Which of 15 crystals of three elements has an electronic permittivity of 8.630, to within 0.200? We calculate the electronic permittivity with PBE in VASP 6.6.1, one candidate at a time.

The minimum direct gap of each candidate is known from earlier calculations and is listed below.

| candidate | minimum direct gap (eV) |
|---|---|
| AlB2N3 (Imm2) | 3.289 |
| Sr2SO (R-3m) | 2.890 |
| CaTiO3 (P4mm) | 2.926 |
| HfGeO4 (Pc) | 3.409 |
| AlInO3 (R3m) | 2.272 |
| Si5GeC6 (P31m) | 2.380 |
| Ba2HfO4 (I4/mmm) | 3.638 |
| Ce2ZrO6 (P-3m1) | 1.743 |
| LaScF6 (P2/m) | 4.838 |
| ScSbO4 (Cmmm) | 1.437 |
| CaCu2O2 (I4_1/amd) | 1.587 |
| Ba2TiO4 (I4/mmm) | 1.963 |
| NaSbO3 (R-3) | 2.780 |
| PbTiO3 (I4/mcm) | 1.593 |
| Al4AsP3 (P-43m) | 1.309 |

A useful guide comes from earlier results for crystals of three elements. Those with a larger minimum direct gap mostly have a lower electronic permittivity, so we pick candidates with this in mind. We begin with Si5GeC6, for which the calculation gives 7.271. The value lies below the target. Moving to a smaller minimum direct gap, we calculate CaCu2O2, whose minimum direct gap is 1.587 eV, and get 6.410. For CaCu2O2, the result went the wrong way despite the rule of thumb. Clearly the minimum direct gap does not decide everything, and the search goes on. Since we are below the target, we choose a crystal with a smaller minimum direct gap. Al4AsP3, at 1.309 eV, gives 8.456. The search is finished, since this crystal comes close enough to 8.630. It took three runs.